# Finding the pressure that gives CO2 (Pbcn) a chosen band gap

The question now is at which pressure the band gap of CO2 (Pbcn) reaches 8.53 eV, to within 0.01 eV. I answer it with HSE06+D3 calculations in VASP. The runs I have available cover 0, 1.5, 3 and 4.5 GPa and nothing in between.

To start, I take 1.5 GPa and get 8.44 eV.

That is too low, and a single run does not tell me which way to go, so I try 4.5 GPa next. This gives 8.61 eV.

A linear estimate based on the last two runs points to about 3.1 GPa. At 3 GPa, the nearest available setting, the result is 8.53 eV.

This is near enough to 8.53 eV, and the search is finished.

The table below lists all the runs I have just described, in the order in which I made them.

```
pressure (GPa)	band gap (eV)
1.5	8.44
4.5	8.61
3	8.53
```